Which of 9 crystals of space group P3m1 has a density of states near the Fermi level of 0.34 states/eV per atom, within 0.01 states/eV per atom? To answer this, r2SCAN calculations in the unnamed plane-wave code were run for one candidate at a time. Before these calculations, the structures were relaxed with rVV10.

Each candidate's mean atomic mass was available in advance and is tabulated here.

| candidate | mean atomic mass (u) |
|---|---|
| AlBPN | 20.69 |
| HfWTe3S | 129.53 |
| Si3Sn2Pb2C3 | 77.21 |
| AlBSbN | 43.39 |
| ScGaGe2Te5 | 99.77 |
| Si2GeSnC2 | 45.26 |
| ReMoTe3S | 116.17 |
| Cd2FeBr5Cl | 79.52 |
| AlBAsN | 31.68 |

Earlier data on crystals of space group P3m1 linked a higher mean atomic mass with a higher density of states near the Fermi level in most cases. This relation, limited to crystals of space group P3m1, directed the search. The first calculation, for AlBSbN, returned 0.16 states/eV per atom. Since the value fell short of the target, Cd2FeBr5Cl was chosen for its higher mean atomic mass of 79.52 u. Its result was 0.37 states/eV per atom. The last two results, joined by a straight line, pointed to a mean atomic mass of about 74.36 u. Among the remaining crystals, Si3Sn2Pb2C3 was closest at 77.21 u, giving 0.34 states/eV per atom. With this result inside the tolerance, the crystal was identified and no further candidates were examined. The search used three runs.